Which of 9 crystals that contain nitrogen has a minimum direct gap of 2.6 eV, within 0.1 eV? The minimum direct gap is calculated with SCAN in VASP for one candidate at a time. The structures were taken from an earlier relaxation with PBEsol.

The table below lists each candidate together with its mean atomic mass, which is known beforehand.

```
candidate	mean atomic mass (u)
Sc2AlInN4 (R-3m)	35.97
KCSN (Pbcm)	24.29
Sc2GaAsN4 (Pm)	36.32
Al3InN4 (P4/mmm)	31.47
Al5InN6 (P3m1)	27.81
Ta3Al3N8 (Pm)	52.56
Sc2Al3GaN6 (Cm)	27.05
ScAl2In3N6 (Cm)	43.95
MgSiN2 (I-42d)	20.10
```

Within crystals that contain nitrogen, earlier results link a higher mean atomic mass to a smaller value of minimum direct gap in most cases. The candidates are chosen accordingly. The first candidate is Al3InN4, with a minimum direct gap of 3.8 eV. The result lies above the target. The search therefore moves to ScAl2In3N6, whose mean atomic mass is higher at 43.95 u, and obtains 1.7 eV. A linear estimate from the last two results puts the target near a mean atomic mass of 38.60 u. The nearest remaining candidate is Sc2GaAsN4 (36.32 u), which yields 1.5 eV. With Sc2GaAsN4, the result moved away from the target. The mean atomic mass is therefore not all that counts, and further candidates are needed. To raise the value, the next candidate is Sc2AlInN4, with a lower mean atomic mass of 35.97 u. Its result is 2.6 eV. This crystal matches the target 2.6 eV, so the search stops here after four runs.